The aim is to find, among 11 crystals of space group P2/m, one with a mean nearest-neighbour distance of 3.188 Å within 0.020 Å. Candidates are calculated one at a time with r2SCAN in GPAW 26.7.0.

For all candidates the mean atomic mass is known in advance, as listed here.

| candidate | mean atomic mass (u) |
|---|---|
| Al7Pt4Ir | 96.8 |
| Zr6CN5 | 52.4 |
| NiIrRu2Si8 | 56.5 |
| BaSrPb4 | 175.6 |
| Y3Sc2AlN6 | 39.0 |
| Ta8NbWC10 | 92.2 |
| ZrWMo2N4 | 65.4 |
| MnGaSe2I | 81.9 |
| ZrTa7C8 | 90.9 |
| TiTaMo4 | 102.1 |
| SiP2C | 25.5 |

Within crystals of space group P2/m, earlier data show that crystals with a higher mean atomic mass mostly also have a larger mean nearest-neighbour distance. This is used to direct the search.

1. The first candidate is MnGaSe2I, whose mean nearest-neighbour distance comes out as 2.611 Å.
2. The value lies below the target. The next candidate has a higher mean atomic mass: BaSrPb4, at 175.6 u, which gives 3.192 Å.

The calculation for BaSrPb4 gives 3.192 Å, which meets the target after two runs.